We search for the strain along [001] under uniaxial stress at which the effective hole mass of La2Sn2O7 (Fd-3m) reaches 1.007 mₑ within 0.004 mₑ, using WC calculations in SIESTA. The crystal structures come from a prior relaxation with r2SCAN. The available settings are limited to -3, -2, -1 and 0 %.

We start at 0 % and obtain 1.064 mₑ.

The result at the extreme setting exceeds the target, which leaves settings on a single side. Of these, -2 % is the next to run, and it returns 1.005 mₑ.

This satisfies the tolerance, and the search concludes.